Matching a wanted density within a set of crystals that contain potassium

Using PBE in VASP 6.6.1, we calculate the density of 10 crystals that contain potassium one by one until a value of 4.4 g/cm³, within 0.2 g/cm³, turns up. Below, each candidate appears with its mean atomic mass, which is already known.

```json
[
  {"candidate": "K2Li2C", "structure": "P6/mmm", "mean atomic mass (u)": 20.82},
  {"candidate": "KZr2", "structure": "cubic Laves", "mean atomic mass (u)": 73.85},
  {"candidate": "KTi2", "structure": "fluorite", "mean atomic mass (u)": 44.94},
  {"candidate": "KSi2", "structure": "Pccm", "mean atomic mass (u)": 31.76},
  {"candidate": "KPrBr4", "structure": "P4/mmm", "mean atomic mass (u)": 83.27},
  {"candidate": "KNbO2", "structure": "P-3m1", "mean atomic mass (u)": 41.00},
  {"candidate": "K3Be", "structure": "P-6m2", "mean atomic mass (u)": 31.58},
  {"candidate": "KZn5Pd", "structure": "P4/mmm", "mean atomic mass (u)": 67.49},
  {"candidate": "K2HBr", "structure": "P-6m2", "mean atomic mass (u)": 39.78},
  {"candidate": "K2Ge", "structure": "I4/mmm", "mean atomic mass (u)": 50.28}
]
```

Earlier results for crystals that contain potassium show that those with a higher mean atomic mass mostly have a higher density. We use this to guide the choice.

Candidate one: K2Li2C. Result: 1.0 g/cm³. That's too low, so next is a crystal with a higher mean atomic mass: KZn5Pd, at 67.49 u. It gives 5.1 g/cm³. That result is too high, so a crystal with a lower mean atomic mass comes next: K2Ge, whose mean atomic mass is 50.28 u. It gives 2.1 g/cm³. The search ends here without a match. Going by the results so far and the rule that guided the search, the crystal we want should have a mean atomic mass between 50.28 u and 67.49 u, but none of the untried candidates falls in that range. The closest result came from KZn5Pd, at 5.1 g/cm³.